This entry tracks a search for the pressure that brings the lattice parameter b of Si2GeN4 (Pm) to 2.963 Å, within 0.001 Å, using PET-OMAD-S calculations in UPET. Calculations are available only at the following settings: 0, 1.5, 3, 4.5 and 6 GPa.

At 0 GPa, the starting point, the result is 2.969 Å. The value so far is too high. Since pressure usually shortens the lattice parameters, the next setting to try is 1.5 GPa, which gives 2.963 Å. That is close enough to the target of 2.963 Å, and the search ends.